Question: for which biaxial strain in the (100) plane is the maximum zone-centre phonon frequency without LO shift of CuSbS2 (Pnma) equal to 322.3 cm⁻¹, within 2.0 cm⁻¹? I settle it with calculations at the PBEsol level in the unnamed plane-wave code. I can only carry out calculations at -2.4, -1.2, 0, +1.2 and +2.4 % and at no other setting.

A first run at 0 % yields 342.5 cm⁻¹. The value is above the target. To learn which direction lowers it, I run a second point at -2.4 % and get 363.2 cm⁻¹. A straight line through the last two runs reaches the target at about +2.3 %. The nearest available setting is +2.4 %, which gives 323.1 cm⁻¹. This is within the tolerance, so the search ends here after three runs.